Search over pressure for SiPbAsP (R3m). Target lattice parameter a: 3.349 Å within 0.006 Å. Each run is an LDA calculation in SIESTA. Calculations can be done for 0, 2, 4 and 8 GPa and for no other settings.

First setting 8 GPa. The value comes out as 3.269 Å. The value so far is too low. It is known that pressure usually shortens the lattice parameters. So the next setting is 4 GPa. It gives 3.323 Å. The last two points on a straight line give about 2.1 GPa for the target. The run goes to 2 GPa, the nearest option, and gives 3.353 Å. This is within the tolerance. The search ends here.